Which of the crystals of space group P-43m that contain phosphorus has the wanted Debye temperature

We search 9 crystals of space group P-43m that contain phosphorus for one with a Debye temperature of 297.19 K, within 30.00 K. Each candidate is calculated separately with PBE in Quantum ESPRESSO. The table lists the known mean atomic mass of every candidate.

<table>
<tr><th>candidate</th><th>mean atomic mass (u)</th></tr>
<tr><td>Ga3BP4</td><td>42.98</td></tr>
<tr><td>B4P3N</td><td>18.77</td></tr>
<tr><td>GaIn3P4</td><td>67.26</td></tr>
<tr><td>Al3GaP4</td><td>34.32</td></tr>
<tr><td>Ga3InP4</td><td>55.99</td></tr>
<tr><td>Al4P3N</td><td>26.86</td></tr>
<tr><td>Al4As3P</td><td>45.46</td></tr>
<tr><td>B4PN3</td><td>14.53</td></tr>
<tr><td>Al4AsP3</td><td>34.47</td></tr>
</table>

In crystals of space group P-43m that contain phosphorus, a lower Debye temperature mostly goes with a higher mean atomic mass, according to earlier results. This guides the search.

First candidate: B4PN3, with 1498.45 K.

The value is above the target. We move to a higher mean atomic mass and try GaIn3P4 (67.26 u), which gives 315.05 K.

The result meets the target of 297.19 K, so this is our crystal.